This section searches 12 crystals that contain titanium for one with a maximum zone-centre phonon frequency without LO shift of 554 cm⁻¹. A deviation of 20 cm⁻¹ is allowed. Each candidate is calculated separately with SevenNet-l3i5 in SevenNet 0.13.0. Earlier calculations provide the mean nearest-neighbour distance of all candidates. These values are listed below.

```
candidate         mean nearest-neighbour distance (Å)
SrSc2TiO6 (R32)                                 1.980
Ti6P5C (P2/m)                                   2.348
TiNbRu2 (P4/mmm)                                2.690
TiCo6Mo (P-6m2)                                 2.491
Hf2TiCrN4 (Pmm2)                                2.139
La2TiGaO6 (R-3)                                 2.087
TiAl4W (Amm2)                                   2.663
TiSnO2 (R-3m)                                   2.254
KLaTi2O6 (Fm-3m)                                2.129
Y3TiN4 (Pm-3m)                                  2.387
TiNbAlC (P-6m2)                                 2.326
HfTiCr2N2 (Pm)                                  2.018
```

Among crystals that contain titanium, a larger mean nearest-neighbour distance mostly goes with a lower maximum zone-centre phonon frequency without LO shift. This is known from earlier results. It helps us choose the next candidate. For the first run, I chose KLaTi2O6. Its calculated maximum zone-centre phonon frequency without LO shift is 808 cm⁻¹. Since the value is too high, the search moves to a larger mean nearest-neighbour distance. The next candidate is TiCo6Mo, with 2.491 Å. It gives 275 cm⁻¹. Following a linear estimate, the target should lie at a mean nearest-neighbour distance of about 2.302 Å. No remaining crystal is closer to this than TiNbAlC, at 2.326 Å. Its result is 545 cm⁻¹. The result lies within the tolerance. This crystal is the answer, found after three runs.